# Finding the strain along [010] under uniaxial stress that gives Fe2CoNi4Pt (Pmm2) a chosen volume per atom

We want the strain along [010] under uniaxial stress that brings the volume per atom of Fe2CoNi4Pt (Pmm2) to 11.352 Å³. A deviation of up to 0.005 Å³ is accepted. The runs use EAM, in LAMMPS 22 Jul 2025. Only a fixed set of settings is allowed: 0, +1.5, +3 and +4.5 %.

Run one, at +4.5 %, returns 11.452 Å³. So far the value is too high. Since stretching a crystal usually gives it more volume, the search moves to +3 %. The result is 11.414 Å³. On a straight line through the last two results, the target lies at about +0.6 %. At 0 %, the nearest available setting, we get 11.353 Å³. That lies within the tolerance. The search is complete after three runs.

All of these runs are collected in the following table. They appear in the order they were carried out.

```
strain (%)  volume per atom (Å³)
4.5                       11.452
3                         11.414
0                         11.353
```